Finding the strain along [010] under uniaxial stress at which GaIn2P3 (Imm2) reaches a target volume per atom

The question here is at which strain along [010] under uniaxial stress the volume per atom of GaIn2P3 (Imm2) reaches 23.368 Å³, within 0.020 Å³. Calculations with PET-OMAD-S in UPET are used to answer it. Within this work, runs are possible at -1.6, -0.8, 0, +0.8 and +1.6 % and at no other settings.

A first run is made at +0.8 % and gives 23.611 Å³. It is known that stretching a crystal usually gives it more volume. With the present value too high, the next run therefore uses -0.8 %, which yields 23.445 Å³. According to a linear estimate from the last two runs, the target lies near -1.54 %. The closest available setting, -1.6 %, gives 23.359 Å³. Here the tolerance is met, and the search stops after three runs in total.

In the table below, the runs described above appear in the order in which they were carried out.

| strain (%) | volume per atom (Å³) |
|---|---|
| 0.8 | 23.611 |
| -0.8 | 23.445 |
| -1.6 | 23.359 |